# Search among crystals of space group Cmc2_1 for a specified value of the band gap

Calculations with PBEsol in GPAW are used to find, among 13 crystals of space group Cmc2_1, a crystal whose band gap equals 2.9 eV to within 0.1 eV. Only one candidate is calculated at a time. The following table lists the mean nearest-neighbour distance of the candidates as determined in earlier calculations.

```
candidate,mean nearest-neighbour distance (Å)
Mg2PbSe2S,2.53
MoAsP,2.36
Cu2AuCl3,2.29
Mg3Ti2O7,1.94
CdHg2Se3,2.64
Al2GaP3,2.37
RbKS3,2.53
KYCdAs2,2.84
HfGeTe4,2.73
MnS,2.32
TaAlO4,1.84
ScIn2N3,2.11
MnTe,2.65
```

Candidates were chosen with reference to earlier results for crystals of space group Cmc2_1, which show that a larger mean nearest-neighbour distance mostly goes with a smaller band gap.

Starting with TaAlO4, a value of 3.2 eV is obtained. Since the value is too high, the search moves to a larger mean nearest-neighbour distance. For Mg3Ti2O7, with 1.94 Å, 2.9 eV is obtained. As this value lies within the tolerance of the target, the search among the crystals was concluded with this candidate.